Among 10 films with (010) faces that contain sulfur, the one sought has an ionisation energy of 6.3 eV, allowing 0.1 eV. Its ionisation energy is obtained candidate by candidate with LDA in CP2K. All structures were first relaxed with PBEsol. Earlier calculations give the band gap of each candidate, as listed below.

| candidate | crystal structure | film | band gap (eV) |
|---|---|---|---|
| Ge3TeSeS(010) | Cm | 4.0 Å | 1.0 |
| Ge5Te2Se2S(010) | Cm | 4.0 Å | 1.4 |
| NaBS2(010) | P2_1/c | 8.2 Å | 2.0 |
| Pb5Te2Se2S(010) | R3m | 6.6 Å | 0.5 |
| GaCuSeS(010) | Cc | 11.5 Å | 1.0 |
| CaZrS3(010) | Pnma | 5.5 Å | 1.6 |
| Ge5Te4S(010) | Cm | 6.1 Å | 0.5 |
| Zn4SeS3(010) | Cm | 3.8 Å | 3.1 |
| Ga10Hg5Se6S4(010) | – | 9 Å, S at the surface | 0.8 |
| Ga2S3(010) | Cc | 6.4 Å | 1.9 |

In earlier results for films with (010) faces that contain sulfur, crystals whose band gap is larger mostly had a higher ionisation energy. The search follows this rule within the family.

1. For Ge3TeSeS(010), the first candidate, the calculation gives 5.0 eV.
2. The value is below the target. A candidate with a larger band gap, Zn4SeS3(010) at 3.1 eV, gives 6.3 eV.

With this result, the crystal sought has been found, and the search stops after two runs.